The target is a maximum gap near the Fermi level of 1.517 eV, within 0.100 eV, and the candidates are 11 indium-doped crystals. Calculations with r2SCAN in the unnamed code are run for one of them at a time.

Before choosing, we list the distance to the site's neighbours of each candidate, which earlier calculations have already provided.

```
candidate  crystal structure                      defect  mean distance to neighbours (Å)
AlGa5N6                   Cm  In-doped, cell of 48 atoms                            2.105
Zn3Ga2Se6                 R3  In-doped, cell of 33 atoms                            2.708
MgMoO4                  C2/m  In-doped, cell of 24 atoms                            2.141
Si3SnO8                 Immm  In-doped, cell of 48 atoms                            2.047
Si3Ge2                  C2/m  In-doped, cell of 40 atoms                            2.554
CdPtF6                   R-3  In-doped, cell of 32 atoms                            2.099
MgZnO2                  C2/m  In-doped, cell of 24 atoms                            2.213
MgCu2SiS4             Pmn2_1  In-doped, cell of 32 atoms                            2.442
TiNiO3                   R-3  In-doped, cell of 40 atoms                            2.148
Pb3O4                   Pbam  In-doped, cell of 28 atoms                            2.209
SrCaZn4P4               C2/m  In-doped, cell of 30 atoms                            2.555
```

We are guided by earlier results for indium-doped crystals, in which those with a larger distance to the site's neighbours mostly show a smaller maximum gap near the Fermi level. The search begins with In-doped Si3SnO8, whose maximum gap near the Fermi level turns out to be 4.583 eV. That is too high, so we turn to a crystal with a larger distance to the site's neighbours: In-doped Zn3Ga2Se6, whose distance to the site's neighbours is 2.708 Å. It gives 1.498 eV. That matches the target of 1.517 eV, so this crystal is the one sought.